The question here is at which biaxial strain in the (110) plane the density of GaAlP2 (P-4m2) reaches 3.148 g/cm³, within 0.006 g/cm³. We answer it with r2SCAN calculations in VASP. Only a fixed set of settings is available for runs, namely 0, +1.2, +2.4 and +3.6 %.

At 0 %, the first calculation gives 3.230 g/cm³. Running +1.2 % next gives 3.190 g/cm³. The choice of side comes from the fact that stretching a crystal usually lowers its density, and the value before it was too high. From a straight line through the last two points, the target should be at roughly +2.5 %. At +2.4 %, the nearest setting, we get 3.152 g/cm³. This falls inside the tolerance, so the search is finished.